Setting share of Te replaced by P to reach a chosen maximum zone-centre vibration frequency in LaTe (rock salt)

For LaTe (rock salt), the question is which share of Te replaced by P yields a maximum zone-centre vibration frequency of 179.06 cm⁻¹, within 3.00 cm⁻¹. The answer is sought through PBEsol calculations performed with VASP. Only the settings 0, 25, 50, 75 and 100 % are accessible to the calculations.

The run at 75 % returns 212.54 cm⁻¹. The value exceeds the target, and one run alone does not indicate the direction of change. A second run at 25 % yields 177.92 cm⁻¹. This meets the target within the tolerance. The search concludes after two runs. Interpolation between the calculated points gives about 26.6 % for a value of exactly 179.06 cm⁻¹.